This brief records a search for the strain along [100] under uniaxial stress that brings the uniaxial stress of TaNbN2 (Amm2) to 5.73 GPa, to within 0.60 GPa, using PBE as implemented in VASP 6.6.1. Only the settings -1, -0.5, +0.5 and +1 % are accessible to the calculations.

Starting at −1 %, the value obtained is −5.63 GPa. At this stage the result is too low. It is known that more stretching needs more tensile stress. The search therefore moves to −0.5 %, where the value is −2.81 GPa. A straight line through the last two runs reaches the target at about +1.01 %. The nearest available setting, +1 %, gives 5.56 GPa. This lies within the tolerance, and the search ends here.

For reference, every run from the preceding account is given below in the sequence in which it was made.

```
strain (%),uniaxial stress (GPa)
-1,-5.63
-0.5,-2.81
1,5.56
```